This search sought the thickness of a film with (100) faces giving MgZn4O5 (I-4) a minimum direct gap of 1.156 eV, within 0.006 eV. All runs used PBEsol with the unnamed code. Runs were possible only at 3.6, 7.2, 10.8 and 14.4 Å.

At 14.4 Å, the first run gave 1.143 eV.

Since the opening run sat at the edge of the available settings and came out too low, only one direction was left to search. 7.2 Å followed and returned 1.358 eV.

The runs at 7.2 Å and 14.4 Å fell on either side of the target. A run at 10.8 Å, between the two, gave 1.157 eV.

That met the target of 1.156 eV within the tolerance, which closed the search.